### Finding the biaxial strain in the (010) plane that gives AlGa3O6 (Cm) a wanted volume per atom

The task: find the biaxial strain in the (010) plane at which AlGa3O6 (Cm) has a volume per atom of 10.38 Å³, to within 0.02 Å³. Each run is a PBEsol calculation in Quantum ESPRESSO 7.5. Only the settings -1, 0, +1 and +2 % are available for runs.

We start at 0 % and get 10.24 Å³.

So far the result is too low. We know that stretching a crystal usually gives it more volume, so we move to +1 % and get 10.39 Å³.

This is within the tolerance, so the search stops here.